Calculations with rev-vdW-DF2 in VASP determine the biaxial strain in the (0001) plane at which the maximum zone-centre phonon frequency without LO shift of WTeSe (P-3m1) comes to 272 cm⁻¹, within 1 cm⁻¹. The available settings are limited to -1, 0, +1 and +2 %.

Starting at 0 % gives a value of 275 cm⁻¹. This is too high, and one run does not show which way to go. A second run at -1 % gives 278 cm⁻¹. By a straight line through the two latest values, the target lies at about +1.0 %. At +1 %, the nearest setting, the result is 272 cm⁻¹. The target of 272 cm⁻¹ is met within the tolerance, and the search is complete.